Finding a crystal with a target mean nearest-neighbour distance among crystals of space group Cm

We look for a crystal among 14 crystals of space group Cm with a mean nearest-neighbour distance of 2.0475 Å, to within 0.0400 Å. Each candidate is calculated separately, using PBE in SIESTA 5.4.2. The table below lists the mean atomic mass of each candidate, which is already known.

| candidate | mean atomic mass (u) |
|---|---|
| HgPb4SeS4 | 124 |
| Cs2Fe2I3Cl3 | 86 |
| Ba2FeNiF8 | 45 |
| Ta3Nb3CN5 | 75 |
| Y3AlGa2N6 | 43 |
| Al4GaIn2As6P | 63 |
| ScAl2GaO6 | 26 |
| CdZnS2 | 60 |
| TiTa5N3 | 111 |
| TiCrCN | 31 |
| Zn3Cd5S8 | 63 |
| ZrHf2SiSe8 | 92 |
| TaVAl2O8 | 34 |
| Al4SbAs2P | 51 |

In earlier results for crystals of space group Cm, the mean nearest-neighbour distance has mostly been larger where the mean atomic mass is higher, so the mean atomic mass serves as a guide for picking candidates.

The search begins with HgPb4SeS4, whose mean nearest-neighbour distance is 2.7848 Å. Too high, so we choose a lower mean atomic mass. The next candidate is CdZnS2 (60 u), which gives 2.4225 Å. The result is above the target. We move to a crystal with a lower mean atomic mass, ScAl2GaO6 at 26 u, and obtain 1.8365 Å. Drawing a straight line through the last two results, we expect the target near a mean atomic mass of 38 u. The closest remaining candidate is TaVAl2O8 at 34 u, which gives 1.8172 Å. The result for TaVAl2O8 does not follow the rule of thumb and moves away from the target. We keep in mind that the mean atomic mass is not the only factor and go on. Since the value is too low, we pick Ba2FeNiF8, whose mean atomic mass is higher at 45 u. The calculation gives 2.1352 Å. A straight line through the last two results puts the target at a mean atomic mass of about 42 u. Of the candidates left, Y3AlGa2N6 comes nearest (43 u), and it gives 2.0357 Å. That settles it after six runs: this crystal is the one we were looking for.